## Finding a target band gap among crystals of space group C222 that contain oxygen

Among 12 crystals of space group C222 that contain oxygen, I searched for a band gap of 2.60 eV within 0.20 eV, running SCAN in VASP 6.6.1 for one candidate at a time. The input structures are r2SCAN-relaxed. For guidance, the known mean atomic mass of every candidate is listed below.

```
candidate  mean atomic mass (u)
Sn9Pb3O16                 69.50
TiSi2O6                   22.23
Si2CO6                    18.24
HfTa2VO8                  59.94
TaNbV2O8                  41.98
ZrHfNb2O8                 48.63
HfVMo2O8                  45.78
ZrTi3O8                   30.23
Si2GeO6                   24.98
ZrHfTi2O8                 41.12
Si3Sn9O16                 50.31
Ge3Sn9O16                 55.08
```

Earlier results for crystals of space group C222 that contain oxygen show that those with a higher mean atomic mass mostly have a smaller band gap. That guides the choice here.

First candidate: Si2CO6, with a band gap of 6.60 eV. Too high. Moving to a higher mean atomic mass, I ran HfVMo2O8 (mean atomic mass 45.78 u) and got 0.00 eV. From a straight-line estimate the target should lie at a mean atomic mass of about 34.93 u. Next is ZrTi3O8 (30.23 u), giving 2.61 eV. This crystal meets the target within the tolerance. Total: three runs.